# A search over the share of Al replaced by Ga for a chosen lattice parameter a of AlSb (zinc blende)

This search aims to find the share of Al replaced by Ga at which AlSb (zinc blende) attains a lattice parameter a of 6.2234 Å, to within 0.0007 Å, using PBE calculations in VASP. Because the runs could be performed only at 0, 25, 50, 75 and 100 %, the search for the wanted value is restricted to these settings.

A first calculation at 0 % gives 6.2322 Å. With the first run at a limit of the range and its value too high, the search could move in one direction only. It turned next to 50 %, and the result was 6.2230 Å. This lies within the tolerance, so the search ends here.